# Finding a crystal with the wanted volume per atom among crystals that contain barium

The aim is to find, among 8 crystals that contain barium, one whose volume per atom is 14.10 Å³ to within 0.10 Å³. Each candidate is calculated in turn with PBEsol, using ABINIT. Below is the mean atomic mass for all candidates, known before the search starts.

```
candidate   structure  mean atomic mass (u)
BaMg2BiAs        C2/m                    94
BaSrHf2O6        Imm2                    68
Ba2HfTaO6       Fm-3m                    73
BaSrTi2O6        Imm2                    42
Ba2LaNbO6       Fm-3m                    60
BaSrZr2O6        Imm2                    50
Ba2ZrHfO6      P4/mmm                    64
Ba3ZrTi2O9      P-3m1                    50
```

Among crystals that contain barium, a higher mean atomic mass has mostly gone with a larger volume per atom in earlier results. We use that to guide the choice.

To start, we calculate Ba2ZrHfO6 and get 14.46 Å³. The result is too high, so the next mean atomic mass should be lower. Ba2LaNbO6 has 60 u. It gives 16.24 Å³. The step to Ba2LaNbO6 went against expectations and away from the target. The mean atomic mass alone does not decide the outcome, and we continue from here. Being too high, this points towards a lower mean atomic mass. The candidate BaSrZr2O6, with a mean atomic mass of 50 u, gives 14.15 Å³. This crystal meets the requirement, which finishes the search after three runs.